Reaching a target volume per atom for ZrTiO4 (P-4m2) by varying the pressure

The aim here is to find the pressure at which ZrTiO4 (P-4m2) has a volume per atom of 10.911 Å³, to within 0.030 Å³, using rigid-ion Morse in LAMMPS 22 Jul 2025. The calculations are limited to a fixed set of settings, namely 0, 2, 4 and 6 GPa.

The first run, at 0 GPa, gives 11.284 Å³.

So far the value is too high. Since pressure lowers the volume per atom, the next run moves to the side that this points to, with 4 GPa, and gives 10.891 Å³.

The result falls within the tolerance, which completes the search in two runs.

By interpolation between the runs, 10.911 Å³ itself corresponds to about 3.80 GPa.